# Selecting from crystals of the WC type by lattice parameter c

This section searches 16 crystals of the WC type for a lattice parameter c of 4.437 Å, with a tolerance of 0.100 Å. We compute the lattice parameter c of one candidate after another with PET-OMAD-S in UPET 0.3.1.

Before any calculation, we have the mean atomic mass of every candidate, as follows.

| candidate | mean atomic mass (u) |
|---|---|
| HfN | 96.2 |
| CuAu | 130.3 |
| MgBi | 116.6 |
| TaAl | 104.0 |
| TiTa | 114.4 |
| NbP | 61.9 |
| InN | 64.4 |
| CuIr | 127.9 |
| MoSb | 108.9 |
| IrMo | 144.1 |
| PbSb | 164.5 |
| YSc | 66.9 |
| LaY | 113.9 |
| TaN | 97.5 |
| AlSn | 72.8 |
| MoC | 54.0 |

Earlier calculations on crystals of the WC type reveal a trend: the crystals with a higher mean atomic mass mostly show a larger lattice parameter c as well. The search follows this trend.

We take TaN first and obtain a lattice parameter c of 2.869 Å. We are below the target and move to IrMo, whose mean atomic mass of 144.1 u is higher. This gives 4.432 Å. This crystal matches the target 4.437 Å and ends the search after two runs.